To find which of 10 crystals of space group P-42m has a band gap of 3.35 eV within 0.10 eV, I calculated the candidates one by one using VASP at the LDA level.

Earlier calculations give the mean nearest-neighbour distance for every candidate, as shown below.

| candidate | mean nearest-neighbour distance (Å) |
|---|---|
| Al2GaInN4 | 1.93 |
| GeSnC6 | 1.75 |
| Mg2ZnAs2P4 | 2.46 |
| ZrHf2TiO8 | 1.98 |
| Mg5CdAs4 | 2.64 |
| ZrHf3O8 | 2.05 |
| ZnCdHg2Te4 | 2.68 |
| MgZn2As2P4 | 2.44 |
| MgCd5As4 | 2.69 |
| Si6GeSn | 2.39 |

Earlier results show a tendency among crystals of space group P-42m: a larger mean nearest-neighbour distance mostly goes with a smaller band gap. This served as a guide for the choice.

A first calculation for MgCd5As4 gave 0.00 eV. To bring the value up, I chose ZrHf2TiO8, whose mean nearest-neighbour distance is smaller at 1.98 Å. Its result was 3.38 eV. That places the crystal within the tolerance, and the search among the candidates ended there.